At what biaxial strain in the (001) plane does the mean nearest-neighbour distance of Rh (fcc) reach 2.618 Å, within 0.004 Å? Calculations with PBEsol in the unnamed code answer this question. Only the settings -3, -2, -1 and 0 % can be computed.

The search starts at 0 %, where the value is 2.673 Å. At this stage the value is too high. Because stretching a crystal usually moves its atoms apart, the search moves to −1 %. The result is 2.646 Å. The last two runs define a straight line. It meets the target at roughly −2.0 %, so the next run is at −2 %. The value is 2.619 Å. The tolerance is satisfied. The search therefore ends.